# Identification of a crystal with a specified band gap among crystals of three elements

The task was to find which of 12 crystals of three elements has a band gap of 1.086 eV, within 0.080 eV. The band gap was calculated for one candidate at a time with mBJ in VASP. Structural relaxation had been done separately, with rev-vdW-DF2.

The mean atomic mass was known for each candidate in advance:

| candidate | structure | mean atomic mass (u) |
|---|---|---|
| Sn3SO6 | P2_1/m | 48 |
| GeSnS4 | P-3m1 | 53 |
| MnPS3 | C2/m | 36 |
| GeSnO2 | P4/nmm | 56 |
| ZnPbO2 | P4mm | 76 |
| MgCdO2 | P4/nmm | 42 |
| Mg3GeO4 | Cm | 26 |
| WMo3S8 | Imm2 | 61 |
| NiSnI6 | R3 | 117 |
| WMo3Se8 | Imm2 | 92 |
| ZnSnO2 | P4/nmm | 54 |
| Ge2TeS | R3m | 76 |

The choice was guided by earlier results for crystals of three elements, among which a higher mean atomic mass mostly went with a smaller band gap. The first candidate was MgCdO2, with a band gap of 2.375 eV. To bring the value down, a higher mean atomic mass was needed. ZnPbO2, at 76 u, was calculated and returned 2.351 eV. With the result too high, the search moved to a higher mean atomic mass: NiSnI6 (117 u), which gave 0.989 eV. To bring the value up, a lower mean atomic mass was needed. WMo3Se8, at 92 u, was calculated and returned 1.044 eV. The result met the target of 1.086 eV within the tolerance, so this was the crystal being sought.